Mean nearest-neighbour distance of MoSeO2 (P4/mmm) as a function of pressure

This record follows a search for the pressure that brings the mean nearest-neighbour distance of MoSeO2 (P4/mmm) to 2.007 Å, within 0.003 Å. All runs used revPBE in SIESTA. Results can be looked up for the settings 0, 5, 10 and 15 GPa, but not for any intermediate setting.

Starting at 5 GPa, we obtain 2.045 Å. Given that the value is too high and that pressure usually brings the atoms closer together, the appropriate next setting is 10 GPa. It yields 2.024 Å.

From a linear estimate based on the last two runs, the target should lie at about 14.0 GPa. Running at 15 GPa, the closest available setting, gives 2.006 Å. The result lies within the tolerance, and no further runs are needed.